At which pressure does the lattice parameter c of ZnSnB4 (Pmmm) reach 5.31 Å, within 0.01 Å? Calculations with optB88-vdW in VASP 6.6.1 answer this. The available settings are 0, 4, 8 and 16 GPa, and no others can be run.

The first run, at 16 GPa, gives 5.26 Å. So far the result is too low. It is known that pressure usually shortens the lattice parameters. This points to 4 GPa as the next setting, which gives 5.35 Å. Drawing a straight line through the last two results puts the target near 9.3 GPa. The next run is at 8 GPa, the nearest setting available, and gives 5.31 Å. This is within the tolerance. The search is complete.